The task is to find the pressure at which ZnPb2F6 (I4/mmm) has a density of 7.95 g/cm³, to within 0.03 g/cm³. I use rVV10 in the unnamed plane-wave code for the runs. In this workflow I am limited to the settings 0, 2.5, 5 and 7.5 GPa.

The run at 5 GPa comes first and gives 8.18 g/cm³. The value so far is too high. Since pressure raises the density, I moved to 0 GPa, which gave 7.71 g/cm³. A linear estimate from the last two runs puts the target near 2.6 GPa, so I run at 2.5 GPa, the closest setting available. It gives 7.96 g/cm³. The search is complete after three runs, as the result falls within the tolerance.